## Matching a set elastic constant C44: survey of crystals that contain sodium

Which of 8 crystals that contain sodium has an elastic constant C44 of 14 GPa, within 2 GPa? Candidates are calculated one by one, using MACE-MPA-0 in MACE.

Values of mean nearest-neighbour distance from earlier calculations are available for all candidates and are given here.

| candidate | mean nearest-neighbour distance (Å) |
|---|---|
| NaF (rock salt) | 2.3705 |
| Na2SrSnO4 (P-6m2) | 2.1911 |
| Na2TaBiO6 (P4/mmm) | 2.1755 |
| NaPtRhBi (F-43m) | 2.8815 |
| CsNa2As (Heusler) | 3.3388 |
| NaAu3Se2 (P-3m1) | 2.6828 |
| Na2InSn (P6_3/mmc) | 3.1372 |
| KNa2PS4 (I-42m) | 2.4109 |

For crystals that contain sodium, previous results indicate that the elastic constant C44 is mostly lower where the mean nearest-neighbour distance is larger. The choice of the next candidate follows this trend. Na2SrSnO4 was calculated first and gives 41 GPa. Since the value is too high, the search moves to a larger mean nearest-neighbour distance and takes NaAu3Se2 (2.6828 Å), which yields 8 GPa. The value falls short of the target. We therefore moved to KNa2PS4, whose mean nearest-neighbour distance is smaller at 2.4109 Å, and obtained 10 GPa. This is below the target, so a crystal with a smaller mean nearest-neighbour distance was chosen next: NaF, whose mean nearest-neighbour distance is 2.3705 Å. It gives 28 GPa. Search closed after four runs. On the results to date and the rule used to guide the search, the required crystal should have a mean nearest-neighbour distance between 2.3705 Å and 2.4109 Å. None of the candidates not yet tried falls within that range. The nearest result was that of KNa2PS4, at 10 GPa.